We search 11 crystals of space group I4/mmm that contain oxygen for a minimum direct gap of 1.6 eV, within 0.1 eV, with one HSE06 calculation in the unnamed code per candidate. The calculations use structures previously relaxed with PBEsol. For all candidates, the mean atomic mass is known beforehand and listed below.

| candidate | mean atomic mass (u) |
|---|---|
| In2Pb3O5F2 | 81 |
| Ba8P4H2O | 83 |
| Sr2ZrO4 | 47 |
| Sc2SeO2 | 40 |
| Ca4As2O | 47 |
| Ba8As4H2O | 94 |
| Sr2Zn3As2O2 | 61 |
| Tl2Pb3O5F2 | 96 |
| Ba2Zn3As2O2 | 73 |
| Ba8Bi4H2O | 130 |
| Ba3Sc2O6 | 54 |

Previous results for crystals of space group I4/mmm that contain oxygen link a higher mean atomic mass mostly to a smaller minimum direct gap, and the choice is based on this. The search begins with Ba2Zn3As2O2, with a minimum direct gap of 1.1 eV. A lower mean atomic mass should raise the result, so Sr2Zn3As2O2 (61 u) is calculated next, giving 1.6 eV. It is thus the crystal sought, identified after two runs.